### Tuning the minimum optical phonon frequency of ZrHfSi2O8 (I-4m2) by strain along [100] under uniaxial stress

The question addressed is which strain along [100] under uniaxial stress gives ZrHfSi2O8 (I-4m2) a minimum optical phonon frequency of 146.59 cm⁻¹ to within 0.80 cm⁻¹. The answer comes from a series of PBE calculations in VASP 6.6.1. No runs can be made between the listed settings, which are -1.2, 0, +1.2 and +2.4 %.

At 0 %, the starting point, the result is 141.08 cm⁻¹. This is too low, and a single run does not show which way the setting should move, so a second run follows at +2.4 %. It gives 150.73 cm⁻¹. A linear estimate based on the last two runs gives about +1.4 %, and the run at the nearest available setting, +1.2 %, results in 146.28 cm⁻¹. The value is close enough to the target, and the workflow ends the search at this point.